We now ask at which pressure the lattice parameter c of TaNb4N5 (R-3m) reaches 37.4603 Å, to within 0.0300 Å, and we answer this with calculations using PBEsol in VASP 6.6.1. The only settings at which we can run the calculation are 0, 4, 8, 12 and 16 GPa.

The search opens with a run at 0 GPa, which gives 37.8978 Å. So far the result is too high. Physics tells us that pressure usually shortens the lattice parameters, and following that hint we move to 8 GPa, where the value comes out at 37.6006 Å. If we draw a straight line through the last two results, it meets the target at roughly 11.8 GPa. We therefore run at 12 GPa, the closest setting available, and obtain 37.4707 Å. That falls within the tolerance, so no further runs are needed, and the search is complete after three runs.

For reference, the runs discussed above are gathered in the following table in the order in which they were made.

| pressure (GPa) | c (Å) |
|---|---|
| 0 | 37.8978 |
| 8 | 37.6006 |
| 12 | 37.4707 |